# Finding the pressure that gives LaZn (CsCl type) a wanted mean nearest-neighbour distance

We determine the pressure for which the mean nearest-neighbour distance of LaZn (CsCl type) equals 3.1217 Å within 0.0050 Å, and we do so by running PBEsol calculations in Quantum ESPRESSO. We can only run the calculations at 0, 2, 4 and 6 GPa.

The first run, at 0 GPa, gives 3.1946 Å. So far the result is too high. We know that pressure usually brings the atoms closer together. This points to 4 GPa, which yields 3.1224 Å. This lies within the tolerance of the target, so the search ends after two runs.